The question is at what pressure the density of Al2GaInN4 (P4/mmm) equals 6.287 g/cm³, give or take 0.010 g/cm³. Each run is a PBEsol calculation in VASP. Calculations can be done at 0, 2, 4 and 8 GPa and at no other setting.

Run one is at 0 GPa and yields 6.203 g/cm³. So far the result is too low. We know that pressure raises the density. That points to 2 GPa, which gives 6.258 g/cm³. The last step helped but fell short, so we go on to 4 GPa, which gives 6.312 g/cm³. This search comes up empty. The results for 2 GPa and 4 GPa, which are next to each other, bracket 6.287 g/cm³, but neither is within the tolerance. 4 GPa gets closest, at 6.312 g/cm³. A straight line between them crosses the target at roughly 3.1 GPa.